Aim of this series: the biaxial strain in the (001) plane giving Pt2Te2SeS (Pm) an in-plane stress of 1.631 GPa within 0.200 GPa, found from runs with rev-vdW-DF2 in Quantum ESPRESSO. Runs were possible only at -2, -1, +1 and +2 %.

The series began at -1 %, with a result of -1.176 GPa.
Result too low. Because more stretching needs more tensile stress, the search moved to +2 %, which returned 2.050 GPa.
Since the target fell between the runs at -1 % and +2 %, a run at +1 % was made next. Result: 1.073 GPa.
Neither +1 % nor +2 % gave a result within the tolerance, although the target of 1.631 GPa fell between them and no setting lay between the two. The nearest result was 2.050 GPa, from +2 %. Interpolating linearly between them gave an estimate of about +1.6 %.

Each run described above is listed here in the order it was done.

```
strain (%)  in-plane stress (GPa)
-1                         -1.176
2                           2.050
1                           1.073
```